Here we have 9 crystals that contain iron, and we want the one whose net spin moment per atom is 0.525 μB, give or take 0.060 μB. The net spin moment per atom of each candidate gets calculated with PBE in VASP, one after the other.

The table below lists the mean nearest-neighbour distance of each candidate, known from earlier calculations.

```
candidate	structure	mean nearest-neighbour distance (Å)
La2MnFeO6	Fm-3m	2.08
FeCoNiPb	F-43m	2.65
NbFeSn2O6	Amm2	1.96
Fe2Co3Pd	P3m1	2.49
FeCo	WC type	2.50
FeNi	C2/m	2.46
FeCo2SnB	P4/mmm	2.10
Fe3Co	Fm-3m	2.46
Sr3Fe2O6	I4/mmm	2.11
```

We can lean on earlier results here. For crystals that contain iron, a larger mean nearest-neighbour distance mostly comes with a larger net spin moment per atom.

Starting with Fe3Co, we get a net spin moment per atom of 2.325 μB. That is too high, so a crystal with a smaller mean nearest-neighbour distance comes next: La2MnFeO6, with a mean nearest-neighbour distance of 2.08 Å. It gives 0.700 μB. The result exceeds the target, and the search turns to a smaller mean nearest-neighbour distance. The choice is NbFeSn2O6, at 1.96 Å, which yields 0.500 μB. So the search is over, since this crystal is the one being looked for.